We have 12 crystals that contain selenium and want the one whose shear modulus is 11.64 GPa, give or take 1.00 GPa. Using PBE+D3(BJ) in VASP 6.6.1, we compute the shear modulus candidate by candidate.

The table lists the formation energy of each candidate, as known from earlier calculations.

| candidate | structure | formation energy (eV/atom) |
|---|---|---|
| GaSe | P-6m2 | -0.56 |
| In4Te2SeS | Cm | -0.38 |
| Al4Se3S | P3m1 | -0.71 |
| MgAl2Se2S2 | R-3m | -1.13 |
| SeS2 | C2 | -0.05 |
| Mo2TeSe3 | P-3m1 | -0.56 |
| GaIn3Se4 | Pm | -0.48 |
| ZrHf2TeSeS4 | Cm | -1.47 |
| Hg3SeS2 | C2 | -0.19 |
| ZrHf2Se5S | Cm | -1.40 |
| SnSeS | P3m1 | -0.44 |
| W3MoTe2Se6 | Pmm2 | -0.45 |

Among crystals that contain selenium, a higher formation energy mostly goes with a lower shear modulus, according to earlier results. That helps us pick the next candidate. Our first calculation, for SnSeS, gives 21.25 GPa. Since the result is above the target, we pick Hg3SeS2, with a higher formation energy of -0.19 eV/atom. Result: 14.18 GPa. A linear estimate from the last two results points to a formation energy of roughly -0.10 eV/atom. The closest remaining candidate is SeS2, at -0.05 eV/atom, which gives 11.52 GPa. This is the crystal we were looking for, found after three runs.